This section looks for one among 12 crystals of the CsCl type with a bulk modulus of 191.4 GPa, within 8.0 GPa. Candidates are calculated one at a time with r2SCAN in VASP 6.6.1.

Earlier calculations give the mean nearest-neighbour distance for every candidate. They are listed below.

| candidate | mean nearest-neighbour distance (Å) |
|---|---|
| NiSi | 2.43 |
| NbMo | 2.80 |
| PdSi | 2.63 |
| ZrRu | 2.82 |
| PtSi | 2.65 |
| RbAu | 3.55 |
| ScGa | 2.89 |
| VMo | 2.65 |
| LuAu | 3.04 |
| AgPb | 3.13 |
| CsBr | 3.75 |
| CsCl | 3.59 |

Earlier results for crystals of the CsCl type show that those with a larger mean nearest-neighbour distance mostly have a lower bulk modulus. This guides the choice. The search begins with PdSi, which gives 166.3 GPa. The result is too low. The next candidate is NiSi, with a smaller mean nearest-neighbour distance of 2.43 Å. It gives 194.9 GPa. So this crystal meets the target of 191.4 GPa. The search stops.